Finding the strain along [001] under uniaxial stress that gives CoNiCu4Sn2 (Amm2) the volume per atom we want

Which strain along [001] under uniaxial stress gives CoNiCu4Sn2 (Amm2) a volume per atom of 13.661 Å³, to within 0.008 Å³? We find out by calculating with SevenNet-l3i5 in SevenNet 0.13.0. We can only run calculations at -2.4, -1.2, 0, +1.2 and +2.4 %, so those are the settings we have to work with.

At 0 %, our first calculation gives 13.716 Å³. Right now we are too high. Here the physics helps: stretching a crystal usually gives it more volume. That points us to −1.2 %, which gives 13.675 Å³.

That step goes the right way but not far enough, so we push on to −2.4 %, which gives 13.637 Å³. No setting does the job. The neighbours −2.4 % and −1.2 % bracket 13.661 Å³, but both miss the tolerance. Of the two, −1.2 % gets nearest, with 13.675 Å³. Interpolating linearly between them, we would hit 13.661 Å³ at about −1.6 %.